Strain along [010] under uniaxial stress required for a target maximum zone-centre phonon frequency without LO shift in WAs2 (C2/m)

The task is to find the strain along [010] under uniaxial stress at which the maximum zone-centre phonon frequency without LO shift of WAs2 (C2/m) reaches 313.0 cm⁻¹, within 0.5 cm⁻¹. This is determined by calculations with HSE06 in the unnamed code. Calculations are available only at the following settings: 0, +1, +2 and +3 %.

The first run, at +3 %, gives 311.6 cm⁻¹. The first run used a setting at one end of the range, and its result was too low. Only settings on one side of it remain, so +1 % is run next. It gives 317.3 cm⁻¹. Since the results at +1 % and +3 % bracket the target, +2 % is tried next and yields 314.2 cm⁻¹. The search ends without a match. Between the adjacent settings +2 % and +3 % the result crosses the target of 313.0 cm⁻¹, yet both results lie outside the tolerance. Best result: 314.2 cm⁻¹, at +2 %. Estimated setting for 313.0 cm⁻¹ by linear interpolation: about +2.5 %.